The aim was to find the share of Ag replaced by Li at which the band gap of MgAg2C2O6 (R-3) reached 2.885 eV, within 0.200 eV. This was answered with r2SCAN+rVV10 calculations in VASP 6.6.1. Relaxation of the structures had been done with PBEsol, ahead of the calculations listed here. Runs were possible only at the following settings: 0, 25, 50, 75 and 100 %.

The search began at 100 %, which gave 5.126 eV.

With the first run already at the end of the available settings and its result too high, only one side was left to search. The run at 50 % followed and gave 2.889 eV. The value lay within the tolerance, which ended the search.